### Search over pressure for a target bulk modulus of ZnO (zinc blende)

At which pressure does the bulk modulus of ZnO (zinc blende) come to 160 GPa, within 1 GPa? I used PBEsol calculations in VASP to find out. Calculations are possible at 0, 1.5, 3 and 6 GPa only, and at no other setting.

My first run was at 6 GPa, and the result is 173 GPa. At the extreme setting used first, the result was too high. I therefore turned to the remaining side and ran 1.5 GPa, which gives 152 GPa. Drawing a straight line through the last two points puts the target at about 3.2 GPa. At 3 GPa, the closest available setting, the result is 159 GPa. That result lies close enough to the target of 160 GPa, and the search stops after three runs.

The table below lists all runs described above, in the order in which I made them.

```
pressure (GPa),bulk modulus (GPa)
6,173
1.5,152
3,159
```